The aim is to find the share of O replaced by S at which Li4GeO4 (Cmcm) has a mean nearest-neighbour distance of 1.8912 Å (within 0.0100 Å), using PBE calculations carried out with VASP. At 0, 12.5, 50, 75 and 100 %, and at no other setting, runs could be performed.

The first run, at 0 %, gives 1.8623 Å.

The first run was made at one end of the available range, and its result was too low. Only settings on one side of it therefore remain, and the next run uses 12.5 %, which gives 1.8865 Å. This lies within the tolerance, so the search ends here.